Screening crystals of space group Pm that contain phosphorus for a target minimum direct gap

We search 12 crystals of space group Pm that contain phosphorus for a minimum direct gap of 1.102 eV, within 0.040 eV. One candidate is calculated at a time, with PBEsol in Quantum ESPRESSO. Earlier calculations give the formation energy of every candidate. The values are listed below.

| candidate | formation energy (eV/atom) |
|---|---|
| Al6SbAsP4 | -0.4445 |
| AlGa2As2P | -0.3862 |
| YAlGa2P4 | -0.4958 |
| Al2In4SbP5 | -0.2581 |
| AlGa2InP4 | -0.3758 |
| Al4Ga2As3P3 | -0.4481 |
| Cs2PNO6 | -1.6093 |
| Ga6SbAsP4 | -0.3067 |
| Al4Ga4SbP7 | -0.4234 |
| Al5Ga2InAs6P2 | -0.3942 |
| Al4SbAs2P | -0.3603 |
| AlGa5P6 | -0.4344 |

The choice follows a trend seen in earlier results for crystals of space group Pm that contain phosphorus. When the formation energy is higher, the minimum direct gap is mostly smaller.

The search begins with AlGa5P6, which gives 1.493 eV. Above the target, so we move to a higher formation energy. Ga6SbAsP4 has -0.3067 eV/atom and gives 0.446 eV. A straight line through the last two results points to a formation energy of about -0.3867 eV/atom. So AlGa2As2P, with -0.3862 eV/atom, is next. This gives 1.107 eV. This crystal is the match. The search took three runs.